Goal: find among 10 films that contain scandium one with an electron affinity of 2.6 eV within 0.1 eV. Candidates are calculated one after another using LDA in GPAW.

Earlier calculations give the band gap for every candidate. These values are listed here.

| candidate | crystal structure | film | band gap (eV) |
|---|---|---|---|
| ScInCu2O4(010) | C2/m | 8.1 Å | 0.835 |
| Sc2Si2O7(110) | C2/m | 15.1 Å | 4.130 |
| YScAlN3(11-20) | P3m1 | 6.3 Å | 1.306 |
| ScIn3Te4(100) | I-42m | 4.1 Å | 0.637 |
| ScAlN2(11-20) | P-6m2 | 7.0 Å | 1.117 |
| ScTaO4(001) | P2/c | 7.6 Å | 2.933 |
| Sc2InN3(110) | I4/mmm | 6.7 Å | 1.365 |
| Sc2AlIn3N6(010) | C2/m | 9.5 Å | 0.641 |
| ScIn3Te2Se2(100) | – | 8 Å, Se at the surface | 0.818 |
| Sc2GeTe3Se(010) | Imm2 | 8.6 Å | 0.191 |

The search relies on earlier results for films that contain scandium. In these, the electron affinity is mostly smaller where the band gap is larger. The first candidate is YScAlN3(11-20). Its electron affinity comes out as 2.3 eV. The result is below the target. ScInCu2O4(010) has a smaller band gap (0.835 eV) and is tried next. It gives 3.8 eV. Drawing a straight line through the last two results gives a band gap of about 1.212 eV. ScAlN2(11-20), at 1.117 eV, is the nearest candidate left. Its result is 2.6 eV. This crystal fits. The search is complete after three runs.